At which biaxial strain in the (0001) plane does the volume per atom of NaCrS2 (R-3m) reach 16.74 Å³, within 0.03 Å³? We answer this with PBEsol calculations in VASP 6.6.1. The setting must come from the list -3, -2, -1 and 0 %, as these are the only values at which a run is possible.

A first calculation at 0 % returns 17.37 Å³.
The value so far is too high. Since stretching a crystal usually gives it more volume, the next run moves to -2 %, which gives 16.94 Å³.
A straight line through the two latest runs meets the target near -2.9 %. The closest setting on offer is -3 %. It returns 16.73 Å³.
This lies within the tolerance, and the search ends after three runs.